The task is to find which of 12 crystals of two elements has an effective electron mass of 0.183 mₑ, within 0.020 mₑ. The effective electron mass is calculated for one candidate at a time, with LDA in CP2K 2026.2. The table below shows the minimum direct gap for each candidate. These values come from earlier calculations.

```
candidate  structure  minimum direct gap (eV)
Si2C3          I-4m2                      1.6
GaSe          P6_3mc                      0.8
AlP         wurtzite                      2.4
GaN         wurtzite                      2.0
AlAs        wurtzite                      1.8
AlN         wurtzite                      4.6
Bi2Se3          Pnma                      0.8
Si9C             I-4                      1.1
B2O3          P3_121                      6.6
Si13Ge            R3                      1.4
SiGe          P2_1/m                      0.6
MoS2             R3m                      1.8
```

Earlier results for crystals of two elements show a trend. Those with a larger minimum direct gap mostly have a larger effective electron mass. This guides the choice. The rule applies only to crystals of two elements.

AlN is calculated first. Its effective electron mass is 0.331 mₑ. This lies above the target. The search moves to a smaller minimum direct gap. The candidate is GaN (2.0 eV), and it gives 0.179 mₑ. It matches the target of 0.183 mₑ. The search stops after two runs.